This record follows a search for the biaxial strain in the (100) plane that brings the volume per atom of VWGe4 (C2/m) to 14.1 Å³, within 0.1 Å³. All runs used PBEsol in GPAW 26.7.0. Keep in mind that runs exist for -2.4, -1.6, -0.8 and 0 % only.

A first calculation at 0 % yields 14.6 Å³. At this point the result is too high. It is known that stretching a crystal usually gives it more volume. The search therefore continues with −0.8 %, and the value becomes 14.5 Å³.

We are closer but not yet there, so the next run goes further, to −1.6 %, and gives 14.3 Å³. A straight line through the two latest points meets the target at roughly −2.40 %, so the next run is at the nearest available setting, −2.4 %. It yields 14.1 Å³. With this result the target of 14.1 Å³ is met, and the search ends.